Target: a minimum optical phonon frequency of 38.33 cm⁻¹ for AsI3 (R-3), within 0.50 cm⁻¹. Setting varied: pressure. Method: SevenNet-0+D3(BJ) in SevenNet. For this question, the choice is limited to 0, 1, 2 and 4 GPa, since those are the only settings at which runs are possible.

At 0 GPa, the result is 33.92 cm⁻¹. We began at the edge of the range of settings, and the value fell short. The search can only continue on the remaining side, and the next candidate is 1 GPa, giving 38.35 cm⁻¹. This is acceptably close to the target of 38.33 cm⁻¹, so the search is complete.